The aim is to find the biaxial strain in the (100) plane at which the density of MnCo2WP2 (Pmn2_1) reaches 10.00 g/cm³, within 0.01 g/cm³. This is determined with PBEsol calculations in VASP. Runs are available at 0, +1, +2 and +3 % and at no intermediate or further settings.

The first run, at 0 %, gives 10.16 g/cm³.

Because stretching a crystal usually lowers its density, a value that is too high indicates which side to search. The next setting was +2 %, and the result was 10.00 g/cm³. This is sufficiently close to the target of 10.00 g/cm³, so the search ends after two runs.